### Screening films that contain magnesium for a given ionisation energy

Which of 12 films that contain magnesium has an ionisation energy of 6.76 eV, within 0.10 eV? We answer this by calculating the ionisation energy of one candidate after another with HSE06 in the unnamed code.

The following table lists the mean nearest-neighbour distance of the candidates, taken from earlier calculations.

```json
[
  {"candidate": "MgHgS2(010)", "crystal structure": "Cm", "film": "8.2 Å", "mean nearest-neighbour distance (Å)": 2.42},
  {"candidate": "MgZn2P2(11-20)", "crystal structure": "P-3m1", "film": "9.8 Å", "mean nearest-neighbour distance (Å)": 2.45},
  {"candidate": "BaMgF4(010)", "crystal structure": "Cmc2_1", "film": "14.6 Å", "mean nearest-neighbour distance (Å)": 2.08},
  {"candidate": "Mg2CdSeS2(100)", "crystal structure": "Cmc2_1", "film": "12.3 Å", "mean nearest-neighbour distance (Å)": 2.44},
  {"candidate": "La2MgMnO6(11-20)", "crystal structure": "R-3", "film": "5.5 Å", "mean nearest-neighbour distance (Å)": 1.95},
  {"candidate": "Mg6Se5S(010)", "crystal structure": "C2/m", "film": "17.2 Å", "mean nearest-neighbour distance (Å)": 2.63},
  {"candidate": "Ba2MgAs2(100)", "crystal structure": "Cmc2_1", "film": "4.5 Å", "mean nearest-neighbour distance (Å)": 2.80},
  {"candidate": "Mg3N2(10-10)", "crystal structure": "P6_3/mmc", "film": "6.0 Å", "mean nearest-neighbour distance (Å)": 2.03},
  {"candidate": "Sr2MgSb2(100)", "crystal structure": "Cmc2_1", "film": "9.5 Å", "mean nearest-neighbour distance (Å)": 2.98},
  {"candidate": "Mg2Zn2HgSe5(100)", "crystal structure": "I-4m2", "film": "4.1 Å", "mean nearest-neighbour distance (Å)": 2.44},
  {"candidate": "MgSn2Pb2Se5(010)", "crystal structure": "Imm2", "film": "12.0 Å", "mean nearest-neighbour distance (Å)": 2.75},
  {"candidate": "MgCN2(11-20)", "crystal structure": "P6_3/mmc", "film": "8.1 Å", "mean nearest-neighbour distance (Å)": 1.44}
]
```

Earlier results for films that contain magnesium link a larger mean nearest-neighbour distance to a lower ionisation energy in most cases, and the candidates are chosen accordingly. We start with Sr2MgSb2(100), which gives 3.94 eV. This is below the target, so a crystal with a smaller mean nearest-neighbour distance is next: MgHgS2(010), with 2.42 Å. It gives 6.70 eV. With a result matching 6.76 eV, this crystal is the one sought, identified after two runs.